## Search among sheets that contain germanium for a target electron affinity

Goal: among 12 sheets that contain germanium, a crystal with an electron affinity of 4.61 eV (within 0.04 eV). Each candidate was run singly with rev-vdW-DF2 in VASP.

The table below records the mean nearest-neighbour distance of the candidates, taken from earlier calculations.

```json
[
  {"candidate": "GeSnBi4Te8", "form": "single layer", "mean nearest-neighbour distance (Å)": 3.0579},
  {"candidate": "GeSnSb4Te8", "form": "single layer", "mean nearest-neighbour distance (Å)": 3.0181},
  {"candidate": "GeSnSe2", "form": "single layer", "mean nearest-neighbour distance (Å)": 2.6331},
  {"candidate": "Ge4TeSe3", "form": "2 layers", "mean nearest-neighbour distance (Å)": 2.6083},
  {"candidate": "Ge4TeSeS2", "form": "single layer", "mean nearest-neighbour distance (Å)": 2.5184},
  {"candidate": "GeSe", "form": "4 layers", "mean nearest-neighbour distance (Å)": 2.5726},
  {"candidate": "La2GeI2", "form": "3 layers", "mean nearest-neighbour distance (Å)": 3.1603},
  {"candidate": "GeSnPI", "form": "2 layers", "mean nearest-neighbour distance (Å)": 2.6486},
  {"candidate": "GeO", "form": "single layer", "mean nearest-neighbour distance (Å)": 2.0859},
  {"candidate": "TiGeO3", "form": "2 layers", "mean nearest-neighbour distance (Å)": 1.9330},
  {"candidate": "Al2Ge2S5", "form": "single layer", "mean nearest-neighbour distance (Å)": 2.5155},
  {"candidate": "GeS", "form": "3 layers", "mean nearest-neighbour distance (Å)": 2.4449}
]
```

Among sheets that contain germanium, a larger mean nearest-neighbour distance had mostly gone with a larger electron affinity in earlier results. The search was steered by this.

1. Run 1 was on GeSe. The electron affinity came to 3.91 eV.
2. To bring the value up toward the target, a larger mean nearest-neighbour distance was tried: GeSnSb4Te8, at 3.0181 Å, which gave 4.38 eV.
3. Result too low. Moved to a larger mean nearest-neighbour distance with La2GeI2 (3.1603 Å): 4.63 eV.

Its result lay within the tolerance, so this was the crystal looked for. The search ended after three runs.